## Tuning the density of KNiPS4 (P4_2/mnm) by biaxial strain in the (001) plane

Runs with r2SCAN in VASP 6.6.1 determine at which biaxial strain in the (001) plane the density of KNiPS4 (P4_2/mnm) comes to 2.272 g/cm³, within 0.004 g/cm³. The settings open to calculation are 0, +1, +2 and +3 %, and no others.

The first run, at 0 %, gives 2.299 g/cm³. The current value is too high. It is known that stretching a crystal usually lowers its density. The next setting is therefore +1 %, giving 2.271 g/cm³. The result is within the tolerance, and the search stops. Interpolation between the runs puts exactly 2.272 g/cm³ at about +0.96 %.